The question here is at which pressure the density of Li4NbO4 (I4/m) reaches 3.383 g/cm³, to within 0.030 g/cm³. We answer it with PBEsol calculations in VASP. The runs are restricted to 0, 4, 8, 12 and 16 GPa. No other settings can be used.

At 0 GPa, the first value obtained is 3.231 g/cm³.

The value so far is too low. Since pressure raises the density, the next run moves to 8 GPa, which gives 3.513 g/cm³.

A straight line through the last two runs reaches the target at about 4.3 GPa. The nearest available setting is 4 GPa, which gives 3.381 g/cm³.

This meets the target of 3.383 g/cm³ within the tolerance, so no further runs are needed.